We search 10 crystals that contain calcium for a band gap of 1.906 eV, within 0.080 eV, running PBEsol in Quantum ESPRESSO for one candidate at a time.

The candidates and their formation energy, as found in earlier calculations, are these:

| candidate | formation energy (eV/atom) |
|---|---|
| CaAgAs (P6_3/mmc) | −0.76 |
| Ca2ZnCl2O2 (I4/mmm) | −2.30 |
| SrCaBi (I4/mmm) | −0.73 |
| Ca4SbAsO (I4mm) | −1.72 |
| CaHfCd4Sb4 (P2/m) | −0.19 |
| Ca3Te2Se (P-6m2) | −1.70 |
| SrCaZr2O6 (P4/mmm) | −3.28 |
| SrCaW2Se6 (P4/mmm) | −0.53 |
| Sr2CaSe3 (P-3m1) | −2.06 |
| Ca4SbPO (I4mm) | −1.70 |

Earlier results for crystals that contain calcium show that those with a higher formation energy mostly have a smaller band gap. We use this to guide the choice.

For Ca4SbAsO, the first crystal calculated, the band gap is 1.041 eV. That's too low, so next is a crystal with a lower formation energy: Sr2CaSe3, at −2.06 eV/atom. It gives 1.960 eV. This crystal meets the target, and the search ends after two runs.